Target density: 6.30 g/cm³, within 0.20 g/cm³. Candidates: 16 crystals of three elements. Calculated one by one, SevenNet-0, SevenNet 0.13.0. Table of candidates with their known mean atomic mass:

<table>
<tr><th>candidate</th><th>mean atomic mass (u)</th></tr>
<tr><td>MgSnO2 (P3m1)</td><td>44</td></tr>
<tr><td>Sc2InN3 (C2/c)</td><td>41</td></tr>
<tr><td>LiBiO2 (R-3m)</td><td>62</td></tr>
<tr><td>KMnS2 (C2/c)</td><td>40</td></tr>
<tr><td>Zn4SO3 (P-43m)</td><td>43</td></tr>
<tr><td>CdCuF4 (I4/mcm)</td><td>42</td></tr>
<tr><td>AlFe2Si (Heusler)</td><td>42</td></tr>
<tr><td>TaVC2 (R-3m)</td><td>64</td></tr>
<tr><td>Li3AuO3 (P4_2/mnm)</td><td>38</td></tr>
<tr><td>Ni8Si7Ge (Cm)</td><td>46</td></tr>
<tr><td>TiVO4 (I4_1md)</td><td>27</td></tr>
<tr><td>NbFe6Sn6 (P6/mmm)</td><td>88</td></tr>
<tr><td>BeCu3O4 (P-43m)</td><td>33</td></tr>
<tr><td>ZrPtSi (half-Heusler)</td><td>105</td></tr>
<tr><td>Al3NiCu (P3m1)</td><td>41</td></tr>
<tr><td>NaMo3Se3 (P6_3/m)</td><td>78</td></tr>
</table>

We pick using a trend seen before in crystals of three elements. Those with a higher mean atomic mass mostly have a higher density. The trend is not assumed beyond crystals of three elements.

Began with LiBiO2, which gives 7.52 g/cm³.

Over target, so lower mean atomic mass next. Candidate Ni8Si7Ge, mean atomic mass 46 u. Result: 6.20 g/cm³.

So this crystal meets the target of 6.30 g/cm³. Search finished after two runs.